This page tracks a search for the biaxial strain in the (100) plane that brings the effective electron mass of YScGa4N6 (Cm) to 0.417 mₑ within 0.008 mₑ, with each run done in VASP at the r2SCAN level. Only the settings -1.6, -0.8, 0, +0.8 and +1.6 % are available for runs, so the search is limited to these.

At −0.8 %, the first calculation yields 0.547 mₑ. That is above the target. To see which way the value moves, we also ran at 0 % and obtained 0.476 mₑ. A straight line through the last two runs reaches the target at about +0.66 %. The nearest available setting is +0.8 %, and it gives 0.442 mₑ. Fitting a straight line through the two most recent results gives about +1.39 %, and the nearest setting, +1.6 %, yields 0.421 mₑ. This meets the tolerance, and the search is finished.